Here is how I searched 11 crystals of space group Cm for a minimum direct gap of 2.0 eV, within 0.1 eV. The runs used r2SCAN in GPAW 26.7.0, one candidate at a time.

Earlier calculations give the formation energy for each candidate:

| candidate | formation energy (eV/atom) |
|---|---|
| CsGeBr2Cl | -1.42 |
| Al3InSe6 | -0.86 |
| Mg2GePbO4 | -1.78 |
| AlGa2In3Sb6 | -0.23 |
| In5AsP4 | -0.39 |
| AlGaIn2Sb2As2 | -0.33 |
| ZnCd6Te6Se | -0.59 |
| CdZnS2 | -0.91 |
| Cs4As3Cl3 | -1.27 |
| Al2In4Sb3As3 | -0.31 |
| AlInTlAs3 | -0.32 |

I chose by formation energy. In earlier results for crystals of space group Cm, crystals with a higher formation energy mostly have a smaller minimum direct gap.

The first candidate was CsGeBr2Cl. Its minimum direct gap came out at 1.6 eV.

The value was too low, so the next candidate needed a lower formation energy. Mg2GePbO4 has -1.78 eV/atom. Its result was 2.0 eV.

This one fits, so I stopped here.